Searching crystals that contain phosphorus for a target minimum direct gap

Calculations with r2SCAN in GPAW are run on one candidate at a time to find which of 10 crystals that contain phosphorus has a minimum direct gap of 0.84 eV, within 0.20 eV.

Before any calculation of the target property, the mean atomic mass of every candidate was already available, as listed below.

```
candidate           mean atomic mass (u)
SrIn2P2 (P6_3/mmc)                  75.8
Al8In2Sb5P5 (Cm)                    60.5
Ag6AsPS6 (R3)                       67.5
Al2AsP (P-4m2)                      40.0
RbSn2P3O12 (R-3)                    33.8
TaPO5 (C2/c)                        41.7
ZnP2 (Pna2_1)                       42.4
HgP2 (P2_1/c)                       87.5
Ga3As2P (I-4m2)                     65.0
LiPF6 (R-3)                         19.0
```

In earlier results for crystals that contain phosphorus, a smaller minimum direct gap mostly appears together with a higher mean atomic mass, and the search used this relation to decide which candidates to calculate. The first candidate is ZnP2, which gives 2.02 eV. The result is too high. A crystal with a higher mean atomic mass is chosen next, namely Al8In2Sb5P5, with 60.5 u, and the calculation gives 0.77 eV. This crystal is therefore the one the search was looking for, found after two runs.